The question considered here is which strain along [1-100] under uniaxial stress gives IrRu5 (P-6m2) a density of 14.328 g/cm³, to within 0.009 g/cm³. It is answered with PBEsol calculations carried out in GPAW. The set of settings at which calculations were possible is limited to 0, +0.8, +1.6 and +2.4 %.

The starting point is +2.4 %, for which the calculation returns 14.197 g/cm³. Given that the present result is too low, and given that stretching a crystal usually lowers its density, the appropriate next setting is +0.8 %. It gives 14.323 g/cm³. Since this agrees with the target of 14.328 g/cm³ to within the tolerance, the search concludes after two runs.